The aim is to find the strain along [1-100] under uniaxial stress at which the uniaxial stress of CoCu5Sn6 (P-3m1) reaches −1.448 GPa, within 0.100 GPa. Calculations with PBE in VASP answer this. Each calculation must use one of the settings -2, -1, +1 and +2 %. Settings outside this list are not available.

The initial setting is −1 %. It gives −0.688 GPa.

The last result was too high. The correction follows from the fact that more stretching needs more tensile stress. The next run was made at −2 %. This gave −1.486 GPa.

This result lies within the tolerance, so the search ends here.